At which pressure does the volume per atom of Hf2GeSnO8 (Immm) come to 11.16 Å³, within 0.02 Å³? The search answers this with PBEsol calculations in the unnamed code. Calculations are available only at 0, 2.5, 5, 7.5 and 10 GPa.

The first run is at 0 GPa. It gives 11.66 Å³.

A result that is too high calls for a change of setting. The change is chosen because pressure lowers the volume per atom. 5 GPa is taken next. It yields 11.40 Å³.

The last two runs define a straight line. It meets the target at about 9.6 GPa. The next run is at 10 GPa, the nearest available setting, and gives 11.17 Å³.

This is within the tolerance. The search ends here.